Which of 13 crystals that contain sulfur has a maximum zone-centre phonon frequency without LO shift of 424.3 cm⁻¹, within 7.0 cm⁻¹? The maximum zone-centre phonon frequency without LO shift is calculated with PBE in the unnamed code, one candidate at a time. The following table lists the mean nearest-neighbour distance for every candidate, taken from earlier calculations.

| candidate | structure | mean nearest-neighbour distance (Å) |
|---|---|---|
| ZnS | R3m | 2.36 |
| InSbTeS2 | Imm2 | 2.59 |
| LiZrS2 | R3m | 2.62 |
| TaSnS2 | P6_3/mmc | 2.57 |
| ZnBe3Te2S2 | R3m | 2.29 |
| NaLuSeS | I4_1md | 2.73 |
| ZrHfS4 | P-4m2 | 2.54 |
| CuInS2 | P6_3/mmc | 2.27 |
| Zn6Te2SeS3 | P31m | 2.43 |
| Na4Cd2CS2 | P4/mmm | 2.63 |
| PbS | rock salt | 3.00 |
| Mg2Cd4TeS5 | P3m1 | 2.54 |
| TaInS2 | P6_3/mmc | 2.59 |

The search is guided by a trend seen in earlier results for crystals that contain sulfur: where the mean nearest-neighbour distance is larger, the maximum zone-centre phonon frequency without LO shift is mostly lower.

For the first candidate, PbS, the maximum zone-centre phonon frequency without LO shift comes out as 42.5 cm⁻¹.

To raise the result, a crystal with a smaller mean nearest-neighbour distance is taken: ZnS (2.36 Å). Its result is 324.6 cm⁻¹.

This is too low, so the next candidate has a smaller mean nearest-neighbour distance: CuInS2, at 2.27 Å. It gives 424.8 cm⁻¹.

This crystal meets the target of 424.3 cm⁻¹ within the tolerance and is the one that was looked for.